For W2MoSe2S4 (single layer), the aim is to find the biaxial strain in its plane at which the mean nearest-neighbour distance comes to 2.4655 Å, within 0.0020 Å, using GFN1-xTB calculations in tblite 0.8.0. Only the settings -3, -1.5, 0, +1.5 and +3 % were available for the runs.

A first run is made at -1.5 % and gives 2.4345 Å. It is known that stretching a crystal usually moves its atoms apart. With the present value too low, the next run therefore uses 0 %, which yields 2.4434 Å. From a straight line through the last two points, about +3.7 % should reach the target. Running at the nearest setting, +3 %, gives 2.4641 Å. With this value inside the tolerance, the search is complete after three runs.